Which of 13 crystals that contain tantalum has an electron mean free path at 300 K of 8.7 nm, within 0.6 nm? The electron mean free path at 300 K is calculated with r2SCAN in the unnamed plane-wave code, one candidate at a time. Earlier calculations give the following values of Fermi velocity for the candidates.

```
candidate   structure  mean Fermi velocity (×10⁵ m/s)
TiTaW2         P4/mmm                            4.92
TaW2Mo         P4/mmm                            8.05
TaWC              R3m                            5.36
TaRh3      Cu3Au type                            5.59
TaAu3          P4/mmm                            6.79
TiTaCN           Pmm2                            2.81
TaNb2W        Heusler                            6.31
TaVC2           P-3m1                            3.60
TaCu2          P6/mmm                            5.47
Ta3In          P4/mmm                            4.02
TaNb        CsCl type                            5.56
TaWMo2        Heusler                            7.52
TaAlCoNi         P4mm                            3.93
```

Earlier results for crystals that contain tantalum show that those with a higher Fermi velocity mostly have a longer electron mean free path at 300 K. This guides the choice of candidates. We start with TiTaCN, which gives 1.6 nm. This is too low, so a crystal with a higher Fermi velocity is taken next: Ta3In, with 4.02 ×10⁵ m/s. It gives 6.3 nm. Linear estimate from the last two results: the target should lie at a Fermi velocity near 4.64 ×10⁵ m/s. The closest remaining candidate is TiTaW2, with 4.92 ×10⁵ m/s. Its result is 4.1 nm. The result for TiTaW2 moved away from the target, contrary to the rule of thumb. The Fermi velocity is therefore not all that determines the result. The search continues. A candidate with a higher Fermi velocity should bring the value up. The next one is TaNb, whose Fermi velocity is 5.56 ×10⁵ m/s, and it gives 2.9 nm. The result for TaNb departs from the expected trend and takes the value away from the target, so the Fermi velocity cannot be all that matters. The search continues. A candidate with a higher Fermi velocity should bring the value up. The next one is TaAu3, whose Fermi velocity is 6.79 ×10⁵ m/s, and it gives 8.6 nm. This matches the target of 8.7 nm within the tolerance. The crystal sought has been found.